This search uses PBEsol in VASP to calculate the substitution energy of 14 point defects in crystals that contain nitrogen, one at a time, until one comes to 8.44 eV within 0.30 eV. Each candidate's change in volume per atom is available from earlier work, summarised here:

```
candidate  crystal structure                      defect  change in volume (%)
ZrTaN2                 P-6m2  Ti-doped, cell of 36 atoms                  -1.0
Hf2Ti5N7                C2/m  Bi-doped, cell of 28 atoms                   4.8
Ti2CrN3                P-3m1  Nb-doped, cell of 24 atoms                   2.4
ZrHf3C2N2               P4mm   B-doped, cell of 32 atoms                   0.7
Nb2N                   P-31m   S-doped, cell of 27 atoms                   3.4
VWN2                    Pmm2  Sb-doped, cell of 32 atoms                   2.6
Ga4As3N                P-43m   P-doped, cell of 32 atoms                  -0.8
Sc3In2N5                C2/m  Zr-doped, cell of 30 atoms                  -0.4
NbN                NiAs type   S-doped, cell of 36 atoms                   2.7
TaWMoN3                 P3m1   V-doped, cell of 24 atoms                  -1.3
TaNbCN                   R3m   W-doped, cell of 28 atoms                  -0.3
Hf3TiN4                Pm-3m  Nb-doped, cell of 32 atoms                   0.4
Mg3H3N                 Pm-3m  Li-doped, cell of 28 atoms                  -0.6
V3Ga3N8                  P-6   O-doped, cell of 28 atoms                   0.3
```

In earlier results for point defects in crystals that contain nitrogen, a higher substitution energy mostly came with a larger change in volume per atom, so the change in volume per atom serves as a guide.

Candidate one is S-doped Nb2N, and it gives 2.75 eV.

Below target. Next is Bi-doped Hf2Ti5N7, chosen for its larger change in volume per atom (4.8 %), and it gives 8.26 eV.

This is the crystal we were looking for, found after two runs.